Finding the biaxial strain in the (10-10) plane at which BaHfFe2O6 (R3) reaches a given density

The problem is to find the biaxial strain in the (10-10) plane at which the density of BaHfFe2O6 (R3) reaches 6.863 g/cm³, within 0.020 g/cm³. Calculations with PBE in VASP are used to answer it. The search is restricted to the settings at which runs can be performed, namely -2, -1, 0, +1 and +2 %.

The calculation at -2 %, our starting point, gives 7.028 g/cm³. Because stretching a crystal usually lowers its density, a result that is too high tells us on which side of the current setting to look. The next run uses 0 % and yields 6.850 g/cm³. The result therefore meets the target within the tolerance. In total, two runs were needed.